The question was which of 11 crystals of four elements had a density of states near the Fermi level of 0.080 states/eV per atom, within 0.020 states/eV per atom. The density of states near the Fermi level was calculated for one candidate at a time with SG4 in VASP. Earlier calculations had given the volume per atom for each candidate, listed in the table below.

```
candidate   structure  volume per atom (Å³)
ZrTaV2Ge2        P4mm                15.660
Al3NiCuRh        Amm2                13.029
CoCuAgSn         Pmmm                14.495
InAu2PdSb        P3m1                21.018
GaIn3Sb2P2        R3m                28.185
InAu2SnSb        P3m1                23.615
Al3CoNiCu        Amm2                12.323
Al2InAgTe4        I-4                28.473
ZrHf3Si3Ge         Pm                17.042
ZrTa3Si3Ge         Pm                15.794
In3AgSe2N2      P-4m2                20.546
```

The search was guided by a trend seen earlier for crystals of four elements: where the volume per atom was larger, the density of states near the Fermi level was mostly lower.

The calculation for Al3CoNiCu, the starting candidate, gave 0.487 states/eV per atom.

Since the value exceeded the target, the next candidate was InAu2SnSb, with a larger volume per atom of 23.615 Å³. Its result was 0.430 states/eV per atom.

The result was too high, so a crystal with a larger volume per atom was taken next: Al2InAgTe4, whose volume per atom is 28.473 Å³. It gave 0.086 states/eV per atom.

Al2InAgTe4 met the target with 0.086 states/eV per atom, after three runs.